The question is which of 11 films that contain zinc reaches a surface energy of 0.363 J/m² within 0.040 J/m². Calculations with PET-OMAD-S+D3(BJ) in UPET address one candidate at a time. Mean nearest-neighbour distance from earlier calculations, by candidate:

| candidate | crystal structure | film | mean nearest-neighbour distance (Å) |
|---|---|---|---|
| MgZn3O4(010) | Cm | 6.6 Å | 1.8993 |
| ZnCdTeSe(11-20) | P3m1 | 8.5 Å | 2.5055 |
| ZnBeCdSe3(11-20) | P3m1 | 7.9 Å | 2.3180 |
| MgZnHgS3(11-20) | P3m1 | 7.9 Å | 2.3453 |
| ZnSiN2(11-20) | R3m | 7.6 Å | 1.7551 |
| MgZn2SeS2(11-20) | P3m1 | 5.9 Å | 2.3037 |
| MgZnCd2S4(010) | Cm | 10.0 Å | 2.3638 |
| Zn4CdS5(11-20) | R3m | 3.8 Å | 2.2600 |
| Zn5TeSeS3(010) | Imm2 | 5.9 Å | 2.3206 |
| Mg3ZnO4(11-20) | R-3m | 6.0 Å | 2.0017 |
| MgZnSeS(11-20) | R3m | 8.0 Å | 2.3286 |

Among films that contain zinc, a larger mean nearest-neighbour distance mostly goes with a lower surface energy, according to earlier results. The search uses this.

Starting with Mg3ZnO4(11-20), the calculation gives 2.581 J/m².

Above target. ZnCdTeSe(11-20), whose mean nearest-neighbour distance is larger at 2.5055 Å, gives 0.376 J/m².

This crystal matches the target of 0.363 J/m². The search ends after two runs.